Suppose we need a crystal with a band gap of 1.7 eV, within 0.2 eV, from a set of 8 crystals of 5 elements. Calculations with PBE in GPAW are done for one candidate after another. Earlier calculations give the mean nearest-neighbour distance for every candidate, as listed in the following table.

| candidate | mean nearest-neighbour distance (Å) |
|---|---|
| HfTa2NbV2C4 (Pm) | 2.146 |
| Sr2Ca2AsPBr2 (I4/mmm) | 3.032 |
| Ti2PdPtSiGe (P-4m2) | 2.558 |
| ZrHfSiGeO8 (I-4m2) | 1.783 |
| BaNaZrBiO6 (F-43m) | 2.263 |
| Cs2CdFeSi6N6 (Fm-3m) | 2.014 |
| ScBiSb2Te4Se2 (Pm) | 2.858 |
| BaSrZrSnO6 (F-43m) | 2.251 |

Since earlier results for crystals of 5 elements show that a larger mean nearest-neighbour distance mostly goes with a smaller band gap, this trend serves as a guide in the search.

1. For ZrHfSiGeO8, the first candidate, the result is 4.6 eV.
2. Since the result is too high, we move to Ti2PdPtSiGe, whose mean nearest-neighbour distance of 2.558 Å is larger. Its result is 0.8 eV.
3. The last two results, taken along a straight line, point to a mean nearest-neighbour distance of about 2.374 Å. Among those left, BaNaZrBiO6 with 2.263 Å is nearest, and it gives 1.2 eV.
4. From a linear estimate based on the last two candidates, a mean nearest-neighbour distance of about 1.894 Å should meet the target. The nearest remaining crystal is Cs2CdFeSi6N6, with 2.014 Å, and its result is 1.7 eV.

The result agrees with 1.7 eV within the tolerance, so this is the crystal that was sought.